# Tuning the minimum direct gap of SrSnO3 (Imma) by strain along [010] under uniaxial stress

For SrSnO3 (Imma), the minimum direct gap should reach 1.83 eV, give or take 0.01 eV. The setting varied is the strain along [010] under uniaxial stress, and each run uses PBEsol in Quantum ESPRESSO. Runs are available only at the following settings: 0, +1.2, +2.4 and +3.6 %.

The first run, at +1.2 %, gives 1.88 eV. Since the result lies above the target and one run says nothing about the trend, a second run is made at +3.6 %. It yields 1.78 eV. A linear estimate from the last two runs points to about +2.4 %. The run is made at +2.4 %, the nearest available setting, and yields 1.83 eV. That is within the tolerance, so the search ends here.